For LaAs (rock salt), the biaxial strain in the (001) plane is sought at which the mean nearest-neighbour distance equals 3.077 Å, within 0.002 Å. Calculations with SevenNet-l3i5, carried out in SevenNet, provide the answer. Only the settings 0, +1.5, +3 and +4.5 % are accessible to calculation.

At +4.5 %, the starting point, the result is 3.044 Å. The next run uses +1.5 % and gives 3.076 Å. It was chosen because the first run, at a setting at one end of the range, had given a value that was too low, which left only settings on one side. It agrees with the target of 3.077 Å within the tolerance, which concludes the search.